We want to find the biaxial strain in the (001) plane at which In2AsP (P-4m2) has a volume per atom of 25.882 Å³, give or take 0.030 Å³. To find it, we run LDA in VASP. The set of possible runs is limited to -1, 0, +1 and +2 %.

We start at 0 % and get 26.106 Å³. The current value is too high. It is known that stretching a crystal usually gives it more volume. Following that, the next setting is -1 %, with a result of 25.874 Å³.

That is within the tolerance, so the search ends here, after two runs. Interpolating between the runs, we'd hit exactly 25.882 Å³ at about -0.97 %.